### Selecting from crystals with the rutile structure that contain hydrogen by band gap

Among 8 crystals with the rutile structure that contain hydrogen, which one has a band gap of 3.32 eV (within 0.10 eV)? We compute candidates singly with PBEsol in VASP. From earlier calculations we already know the volume per atom of every candidate. The table collects these values.

| candidate | volume per atom (Å³) |
|---|---|
| CaH2 | 15.21 |
| PbH2 | 15.38 |
| MgH2 | 10.00 |
| BeH2 | 5.56 |
| TiH2 | 7.72 |
| HgH2 | 14.57 |
| EuH2 | 16.09 |
| LaH2 | 15.87 |

Among crystals with the rutile structure that contain hydrogen, a larger volume per atom mostly goes with a smaller band gap, according to earlier results. This guides our choice of candidates. The search begins with PbH2 and obtains 0.00 eV. That is too low, so we take a crystal with a smaller volume per atom: BeH2, with 5.56 Å³. It gives 3.28 eV. The result satisfies the target 3.32 eV, so the search ends here. It takes two runs.